Let us find the share of S replaced by Se at which CdHg5S6 (Pm) reaches a lattice parameter a of 7.409 Å, to within 0.020 Å. We try settings one at a time, calculating each with SevenNet at the SevenNet-0+D3(BJ) level. The available settings are limited to 0, 16.7, 50, 83.3 and 100 %.

Run one is at 16.7 % and yields 7.294 Å. We are below the target and need a second point to find the direction. At 50 %, the result is 7.415 Å. This is within the tolerance, so the search ends here.